Target: a band gap of 1.344 eV for ZnSe (wurtzite), with a tolerance of 0.010 eV. The setting to vary is the pressure, and the calculations use LDA in Quantum ESPRESSO. Only the settings 0, 1, 2, 3 and 4 GPa are available, so the search is limited to these values.

We start at 0 GPa and get 1.287 eV. The value from the first run, made at the extreme setting, is too low. With only one direction left, we take 2 GPa next. The result is 1.394 eV. From the last two runs, a linear estimate points to 1.1 GPa. Rounding to the nearest available setting, we run at 1 GPa and obtain 1.342 eV. The value lies within the tolerance of the target, so no further runs are needed.

Here is every run from the steps above, listed in the order we made them.

| pressure (GPa) | band gap (eV) |
|---|---|
| 0 | 1.287 |
| 2 | 1.394 |
| 1 | 1.342 |